Goal: a band gap of 1.22 eV, within 0.10 eV, among 10 crystals of space group Imm2. The band gap comes from LAK calculations in VASP 6.6.1, one candidate at a time. The structures used here come from earlier relaxations with PBE. For all candidates the mean atomic mass is known in advance:

| candidate | mean atomic mass (u) |
|---|---|
| FeNiPt | 103 |
| Ta3Nb5N8 | 70 |
| Ga2InAs3 | 80 |
| Al2GaIn2Sb5 | 96 |
| NaLaZr2O6 | 44 |
| ZrHfTi2O8 | 41 |
| Ga2InN3 | 49 |
| Ga2InP3 | 58 |
| Al3PN2 | 23 |
| ZrHfTiN3 | 60 |

Earlier results for crystals of space group Imm2 show that those with a higher mean atomic mass mostly have a smaller band gap. This guides the choice of the next candidate. The calculation for Al2GaIn2Sb5, the first candidate, gives 0.71 eV. Below target. The next choice is Ga2InAs3, with a lower mean atomic mass of 80 u, giving 0.66 eV. Ga2InAs3 does not follow the rule of thumb: its result moved away from the target. So mean atomic mass is not the whole story. The search goes on. Since the value is too low, a lower mean atomic mass is needed. Ta3Nb5N8 has 70 u and gives 0.00 eV. Against the tendency, Ta3Nb5N8 moved the value away from the target. Mean atomic mass is clearly not all that counts. I continue. Since the value is too low, a lower mean atomic mass is needed. Ga2InN3 has 49 u and gives 1.26 eV. The search is complete after four runs, since this crystal is the one that was looked for.